# Biaxial strain in the (0001) plane needed for a given minimum direct gap in Ga6AsN5 (P31m)

At what biaxial strain in the (0001) plane does the minimum direct gap of Ga6AsN5 (P31m) come to 2.104 eV, within a tolerance of 0.010 eV? Calculations with HSE06@PBE in GPAW 26.7.0 are used to find out. Atomic positions and cells were taken from a prior relaxation with PBEsol. For this question the available runs cover -1.2, 0, +1.2 and +2.4 % only.

A first calculation at 0 % returns 2.049 eV.

The value is too low so far, and with a single data point the direction is not yet known. The second run, at -1.2 %, comes out at 2.111 eV.

This meets the target of 2.104 eV within the tolerance, and the search is complete.